### The Debye temperature across crystals of space group C2/m: a search for one value

We search 10 crystals of space group C2/m for a Debye temperature of 210 K, within 9 K, calculating one candidate at a time with PET-OMAD-S in UPET.

The next table collects the mean nearest-neighbour distance for each candidate, as found in earlier calculations.

```
candidate   mean nearest-neighbour distance (Å)
CaAsP2                                   2.4160
Hf8C3N3                                  2.2289
Al3Sn                                    2.8650
HfTa4C5                                  2.2172
Zr4TeSeN4                                2.3024
GaIn2Cu3O6                               1.9017
Zr2Hf5C7                                 2.3060
Mg5Te3Se2                                2.7692
HfMo3N4                                  2.1641
Zr2Hf3N5                                 2.2371
```

Earlier results on crystals of space group C2/m point to a trend: where the mean nearest-neighbour distance is larger, the Debye temperature is mostly lower. This trend guides the choice.

For HfTa4C5, our first candidate, the Debye temperature is 497 K. We need a lower value, so we choose Al3Sn, with a larger mean nearest-neighbour distance of 2.8650 Å. Its result is 204 K. This crystal meets the requirement, and we end the search.